The aim was a minimum direct gap of 4.66 eV for AlN (zinc blende), with a tolerance of 0.01 eV, reached by varying the shear strain ε_xy. All runs were done in the unnamed code at the r2SCAN level. Runs were available for 0, +0.29, +0.57, +0.86, +1.14, +1.43, +1.71 and +2 %, and only for these.

The first run, at 0 %, gave 4.84 eV. With the first run at the end of the range and its value too high, only one direction was left to search. The run at +1.14 % followed and returned 4.73 eV.

From the last two runs, a linear estimate placed the target near +1.87 %. Since +2 % was the closest available setting, it was used, giving 4.63 eV. A straight line through the last two runs reached the target at about +1.74 %. The nearest available setting was +1.71 %, which gave 4.66 eV. Since this met the target within the tolerance, the search was complete after four runs.